Finding the biaxial strain in the (0001) plane at which AlAg (WC type) reaches a target density

Calculations with PBEsol in GPAW 26.7.0 are used to find the biaxial strain in the (0001) plane at which the density of AlAg (WC type) equals 6.937 g/cm³ within 0.020 g/cm³. The choice is limited to -2, -1, 0, +1 and +2 %, since calculations are possible at these settings and at no others.

The search begins at 0 %, with a result of 6.908 g/cm³. It is known that stretching a crystal usually lowers its density. Because the current value is too low, the next run used -1 % and obtained 6.991 g/cm³. Between the adjacent settings -1 % and 0 % the result crosses 6.937 g/cm³, but neither lands within the tolerance, so no available setting fits. The nearest result is 6.908 g/cm³, from 0 %. A straight line through both results meets the target at roughly -0.3 %.